## Mean nearest-neighbour distance of GaIn3Te3Se (Immm) as a function of strain along [100] under uniaxial stress

The strain along [100] under uniaxial stress at which the mean nearest-neighbour distance of GaIn3Te3Se (Immm) reaches 2.934 Å, within 0.001 Å, is sought by calculations with r2SCAN in VASP 6.6.1. Runs are possible only at the following settings: 0, +0.8, +1.6 and +2.4 %.

The search is started at 0 %, where 2.947 Å is obtained. +0.8 % was chosen next and gave 2.946 Å. It was selected because the first run, made at an extreme setting, gave a value that was too high, which leaves only the settings on one side.

As the last step fell short, the search continues in the same direction at +1.6 %, where 2.941 Å is found. A linear estimate from the last two runs places the target at about +2.72 %. The run is made at +2.4 %, the nearest available setting, and gives 2.934 Å. The tolerance is met, and the search is concluded after four runs.